## Which pressure gives In2Si2O7 (C2/m) the wanted lattice parameter b

To find the pressure that gives In2Si2O7 (C2/m) a lattice parameter b of 8.551 Å within 0.010 Å, I ran PBEsol calculations in VASP 6.6.1. The available settings for runs are 0, 3, 6 and 12 GPa, and no others.

The first run, at 0 GPa, gives 8.659 Å. The value so far is too high. Since pressure usually shortens the lattice parameters, the next run was 6 GPa, which gave 8.513 Å.

The target lies between the results at 0 GPa and 6 GPa, so the next run is at 3 GPa, between them. It gives 8.587 Å. The search ends without a setting inside the tolerance. 3 GPa and 6 GPa are neighbours, and 8.551 Å falls between their results, yet both miss it. 3 GPa comes closest with 8.587 Å. Interpolating linearly between the two gives about 4.5 GPa for 8.551 Å.